In this exercise, the strain along [0001] under uniaxial stress is varied until the volume per atom of Mo6SnS8 (R-3) equals 18.809 Å³ within 0.010 Å³. The values are calculated with GFN1-xTB using tblite 0.8.0. The search is restricted to the settings at which runs can be performed, namely -1.6, -0.8, 0, +0.8 and +1.6 %.

The calculation at 0 %, our starting point, gives 18.742 Å³. As the value found so far is too low and stretching a crystal usually gives it more volume, the search continues with +1.6 %. The result at this setting is 18.882 Å³. A linear estimate from the last two results places the target near +0.77 %. We therefore run at +0.8 %, the nearest setting available, and obtain 18.812 Å³. This lies within the tolerance of the target, and the search ends here after three runs.

The runs described above are collected in the following table, in the order in which they were carried out.

<table>
<tr><th>strain (%)</th><th>volume per atom (Å³)</th></tr>
<tr><td>0</td><td>18.742</td></tr>
<tr><td>1.6</td><td>18.882</td></tr>
<tr><td>0.8</td><td>18.812</td></tr>
</table>